Dependence of the strain normal to the plane of Cu3AsS4 (Pmn2_1) on biaxial strain in the (001) plane

For Cu3AsS4 (Pmn2_1), the biaxial strain in the (001) plane is sought at which the strain normal to the plane equals 0.42 %, with a tolerance of 0.09 %. The values are obtained from calculations with PBE in VASP. For this purpose, computations are limited to the values -1.6, -0.8, +0.8 and +1.6 %.

The first run, at -1.6 %, gives 0.91 %. It is known that a crystal that is stretched in a plane usually gets thinner across it. As the value at this stage is too high, the search proceeds to +0.8 %, which gives -0.43 %. The last two runs, joined by a straight line, indicate the target at roughly -0.72 %. The closest setting that can be used is -0.8 %, where the result is 0.45 %. The value falls within the accepted tolerance, which brings the search to an end after three runs.